Task: find which of 14 crystals that contain carbon has a minimum direct gap of 0.859 eV, within 0.200 eV. The minimum direct gap is calculated for one candidate at a time with LDA in Quantum ESPRESSO. Prior to these calculations, all structures had been relaxed with r2SCAN. Values of mean atomic mass, available for all candidates, are given in the following table.

```
candidate,structure,mean atomic mass (u)
SnC,zinc blende,65
CaH2CClO3,C2/m,17
GeC3O8,C2,20
NaCNO,R3m,16
CsCN,Amm2,53
Si2GeC,I-42d,35
CuSeCN,P6_3mc,42
Al4CO4,Cmc2_1,20
Al2CO,P-6m2,20
MgAl2C2,P-3m1,20
Si3Ge3SnC,Cm,54
Y2H2C,I-4m2,38
SiC,P6_3mc,20
SrP2C,R-3m,40
```

The choice of candidates follows a trend seen earlier for crystals that contain carbon. Where the mean atomic mass is higher, the minimum direct gap is mostly smaller. Y2H2C is calculated first and gives 1.235 eV. Since the result is above target, CuSeCN is chosen for its higher mean atomic mass of 42 u. It gives 1.658 eV. The value for CuSeCN went the wrong way, which shows that mean atomic mass is not all that counts. The search proceeds. Since the result is above target, CsCN is chosen for its higher mean atomic mass of 53 u. It gives 5.065 eV. Against the rule of thumb, the result for CsCN increased the distance to the target. Mean atomic mass does not account for everything, so further candidates are calculated. Since the result is above target, SnC is chosen for its higher mean atomic mass of 65 u. It gives 0.790 eV. That matches the target of 0.859 eV, so this crystal is the one sought. The search is complete after four runs.